# Which pressure brings In4Cu (C2/m) to the set lattice parameter a

For In4Cu (C2/m), the pressure is varied until the lattice parameter a is 5.83 Å within 0.01 Å. Each run is a PBEsol calculation in VASP 6.6.1. The settings open to us are limited to 0, 1.5, 3 and 6 GPa.

Starting at 0 GPa: 5.94 Å.

Next run: 1.5 GPa, chosen because the value is too high and pressure usually shortens the lattice parameters. It gives 5.89 Å.

A linear estimate from the last two runs points to about 3.3 GPa. The closest available setting, 3 GPa, gives 5.84 Å.

The search ends with this run, as the result lies within the tolerance.